Of 16 point defects in crystals that contain indium, I want the one whose substitution energy is 0.961 eV, within 0.200 eV. Calculations with HSE06 in the unnamed code are done for one candidate at a time. For each candidate, the table below lists the distance to the site's neighbours from earlier calculations.

| candidate | crystal structure | defect | mean distance to neighbours (Å) |
|---|---|---|---|
| Zr6In2Co | P-62m | Hf-doped, cell of 27 atoms | 3.22 |
| In2Ni3Se2 | R-3m | Al-doped, cell of 28 atoms | 2.39 |
| In2SeS2 | I4_1md | P-doped, cell of 40 atoms | 2.53 |
| GaInTe2 | I4/mcm | Cd-doped, cell of 32 atoms | 3.49 |
| In2SnBi2 | C2/m | Mg-doped, cell of 30 atoms | 3.07 |
| Na3InP2O8 | C2/m | Se-doped, cell of 42 atoms | 2.18 |
| In3AgP2Te2 | P-4m2 | Ge-doped, cell of 32 atoms | 2.60 |
| In3Pd2 | P-3m1 | Pt-doped, cell of 30 atoms | 2.90 |
| InAs | zinc blende | Se-doped, cell of 32 atoms | 2.68 |
| Ti2In5 | P4/mbm | Hf-doped, cell of 28 atoms | 3.05 |
| Sc3InN2 | P6_3/mmc | C-doped, cell of 36 atoms | 2.25 |
| InSb | Cmcm | Ge-doped, cell of 24 atoms | 2.96 |
| Sc9ZrIn2 | P4/mmm | Hf-doped, cell of 24 atoms | 3.21 |
| InAgSe2O8 | C2/m | N-doped, cell of 48 atoms | 1.70 |
| InPt7 | Fm-3m | Pb-doped, cell of 32 atoms | 2.84 |
| InBiO3 | R3c | Ge-doped, cell of 40 atoms | 2.33 |

Among point defects in crystals that contain indium, the distance to the site's neighbours and the substitution energy have mostly moved in opposite directions in earlier results: where the distance to the site's neighbours is larger, the substitution energy is usually lower. The search uses this as a guide.

I start with N-doped InAgSe2O8, which gives 4.666 eV. That is too high, so the next candidate should have a larger distance to the site's neighbours: Pb-doped InPt7, with 2.84 Å. It gives 1.241 eV. A linear estimate from the last two results gives a distance to the site's neighbours of about 2.93 Å. The closest remaining candidate is Ge-doped InSb (2.96 Å). Its result is 0.783 eV. The target is met by Ge-doped InSb, with 0.783 eV, after three runs in all.